**Search for a target band gap among crystals that contain bromine**

From a set of 14 crystals that contain bromine, a crystal with a band gap of 4.30 eV, within 0.20 eV, is to be found. For this, PBEsol calculations in VASP 6.6.1 are carried out on one candidate after another.

Values of the formation energy from earlier calculations are available for all candidates and are collected below.

| candidate | formation energy (eV/atom) |
|---|---|
| CsRbGeI3Br3 (C2) | −1.1184 |
| Y2PBrCl2 (Pmmm) | −1.7181 |
| RbAu3IBrCl2 (P4/mmm) | −0.2408 |
| KBa2BrO6 (Fm-3m) | −1.5057 |
| Cs2ZrBr6 (Fm-3m) | −1.8328 |
| Li5BrCl4 (Immm) | −1.8302 |
| NaZnHBr2 (Pmmm) | −0.8205 |
| Na5BrCl4 (R-3m) | −1.8021 |
| Li4BrN (P-43m) | −0.5560 |
| CuAg3Br4 (P-43m) | −0.3647 |
| CaHgBr3 (R3c) | −1.3427 |
| Ba5Br8Cl2 (P4/n) | −2.4192 |
| In3BrO4 (P4/mmm) | −1.2533 |
| Tl2IBr (P4/mmm) | −0.7979 |

The choice of the next candidate is guided by earlier results for crystals that contain bromine, in which a higher formation energy is mostly accompanied by a smaller band gap.

The first candidate is CsRbGeI3Br3, with a calculated band gap of 0.00 eV.

As the value is too low, a candidate with a lower formation energy is selected, namely Cs2ZrBr6, with −1.8328 eV/atom. Its result is 2.71 eV.

A linear estimate through the last two points indicates a formation energy of about −2.2519 eV/atom for the target. The remaining candidate nearest to this is Ba5Br8Cl2, at −2.4192 eV/atom, which gives 4.26 eV.

With this result inside the tolerance, the search identifies this crystal as the one sought.